## Which biaxial strain in the (001) plane gives TiVP4O14 (P1) the volume per atom we want?

The task is to find the biaxial strain in the (001) plane at which TiVP4O14 (P1) has a volume per atom of 13.314 Å³, within 0.030 Å³. I use PET-OMat-S in UPET for the calculations. Runs are available at -2, -1, 0, +1 and +2 % and at no other setting.

Starting at 0 %, I obtain 13.441 Å³.
With the value too high, I look at what we know: stretching a crystal usually gives it more volume. This points me to -2 %, and that run gives 13.178 Å³.
According to a linear estimate from the last two runs, about -1.0 % should hit the target. The nearest available choice is -1 %. It yields 13.311 Å³.
Close enough: the search finishes here, after three runs in total.